# A target density for NiPtSi (half-Heusler): search over the biaxial strain in the (110) plane

The biaxial strain in the (110) plane is sought at which the density of NiPtSi (half-Heusler) reaches 10.893 g/cm³, within 0.020 g/cm³. This is answered by calculations with SevenNet-0 in SevenNet 0.13.0. The runs are limited to -3, -1.5, 0, +1.5 and +3 %.

First, 0 % is tried. It gives 10.956 g/cm³. +1.5 % is chosen next. The reason is that the current value is too high and stretching a crystal usually lowers its density. The run at +1.5 % gives 10.881 g/cm³. The tolerance is met, so no further runs are needed. Interpolated between runs, the exact value 10.893 g/cm³ would lie at about +1.26 %.